The search looks among 8 crystals of space group I4/mmm that contain nickel for one with a maximum atomic spin moment of 2.38 μB, within 0.09 μB. Candidates are calculated one by one with LDA in VASP. Structures used here come from an earlier relaxation with PBEsol.

The following values of density of states near the Fermi level come from earlier calculations on the candidates.

\begin{tabular}{lr}
\hline
candidate & DOS within 0.2 eV of the Fermi level (states/eV per atom) \\
\hline
Co2NiMo2 & 1.2 \\
FeNi2 & 1.0 \\
CoNi8 & 1.5 \\
FeNi3 & 1.0 \\
AlNi7 & 1.4 \\
Ni2Cu & 1.9 \\
MnGaNi2 & 0.6 \\
CoNi3 & 1.3 \\
\hline
\end{tabular}

Earlier results for crystals of space group I4/mmm that contain nickel show that those with a higher density of states near the Fermi level mostly have a smaller maximum atomic spin moment. This trend guided the choice of candidates.

1. AlNi7 comes first and gives a maximum atomic spin moment of 0.45 μB.
2. Too low, so the search moves to a lower density of states near the Fermi level. MnGaNi2, with 0.6 states/eV per atom, gives 3.06 μB.
3. The result exceeds the target. FeNi2, whose density of states near the Fermi level is higher at 1.0 states/eV per atom, follows and gives 2.37 μB.

This crystal meets the target of 2.38 μB, so the search stops here.